## Finding the pressure that gives Pt2SiGe (P4/mmm) the wanted density

The goal is a density of 13.06 g/cm³ for Pt2SiGe (P4/mmm), with a tolerance of 0.04 g/cm³, and the setting we vary is the pressure. Each run is a PBE calculation in GPAW 26.7.0. We can only run the calculation at a fixed set of settings, namely 0, 2, 4 and 8 GPa.

Starting at 0 GPa, the result is 12.86 g/cm³.

The value so far is too low. We know that pressure raises the density, so the next setting should lie on the side that corrects this. That points to 4 GPa, which gives 13.26 g/cm³.

A linear estimate from the last two points puts the target near 2.0 GPa. So we go to 2 GPa, the closest available setting, and get 13.06 g/cm³.

That meets the target of 13.06 g/cm³ within the tolerance. The search took three runs in total.